Target: an ionisation energy of 7.01 eV, within 0.07 eV, among 8 sheets that contain lithium. Each candidate is calculated in turn using PBEsol in VASP 6.6.1. For each candidate, the band gap from earlier calculations is as follows.

```
candidate  band gap (eV)
LiSbTeSe            0.25
LiBiBr4             2.45
LiBr                5.35
LiIO4               2.55
LiBrO4              3.36
LiBiCl4             2.83
LiClO4              6.02
LiSbBr4             2.00
```

Earlier results for sheets that contain lithium show that those with a larger band gap mostly have a higher ionisation energy, which guides the choice.

A first calculation, for LiIO4, gives 8.51 eV. As the value is above the target, LiSbTeSe is chosen next for its smaller band gap of 0.25 eV. It yields 4.50 eV. A straight line through the last two results puts the target at a band gap of about 1.69 eV. Of those left, LiSbBr4 comes nearest (2.00 eV) and gives 6.56 eV. The straight line through the two latest results meets the target at a band gap near 2.38 eV. The next candidate, LiBiBr4 (2.45 eV), returns 6.96 eV. Close enough to 7.01 eV, so this crystal is the one looked for.